An in-plane Young's modulus of 43.46 N/m, within 2.00 N/m, is the target for a search among 10 sheets that contain sulfur. Each candidate is calculated in turn with PET-MAD-S 1.6 in UPET.

Values of mean nearest-neighbour distance from earlier calculations are available for all candidates. They are given below.

| candidate | mean nearest-neighbour distance (Å) |
|---|---|
| ZrS3 | 2.3359 |
| PtSeS | 2.4339 |
| SnPbSeS | 2.6674 |
| ZrSeS | 2.6135 |
| HfSeS | 2.5881 |
| TiSeS | 2.4623 |
| Ga6Te2Se3S | 2.4535 |
| W2SeS3 | 2.4278 |
| Al2SeS | 2.3854 |
| Sn2Pb2Se3S | 2.6998 |

The choice is guided by earlier results for sheets that contain sulfur, in which a larger mean nearest-neighbour distance mostly came with a lower in-plane Young's modulus. For Ga6Te2Se3S, the first candidate, an in-plane Young's modulus of 67.74 N/m is obtained. With the result too high, HfSeS is calculated next, as its mean nearest-neighbour distance of 2.5881 Å is larger. The value obtained is 68.82 N/m. Contrary to the rule of thumb, the value for HfSeS lies further from the target. The mean nearest-neighbour distance is therefore not the only factor, and the search goes on. As the last value lies above the target, SnPbSeS, with a larger mean nearest-neighbour distance of 2.6674 Å, follows. It yields 44.14 N/m. This crystal is therefore the one sought, and the search ends after three runs.